Controlling the strain normal to the plane of Cs2SnPbCl6 (P4/mmm) with the biaxial strain in the (001) plane

Runs with PBE in SIESTA 5.4.2 were used to locate the biaxial strain in the (001) plane at which the strain normal to the plane of Cs2SnPbCl6 (P4/mmm) equals −0.27 % to within 0.07 %. Only -2, -1, +1 and +2 % are available as settings for the runs.

The first run is at −1 % and gives 0.33 %. So far the value is too high. The next setting follows from the fact that a crystal that is stretched in a plane usually gets thinner across it, which points to +1 %. Its result is −0.32 %. This is close enough to −0.27 %, and the search ends after two runs. An interpolation between the runs puts the exact value of −0.27 % at roughly +0.85 %.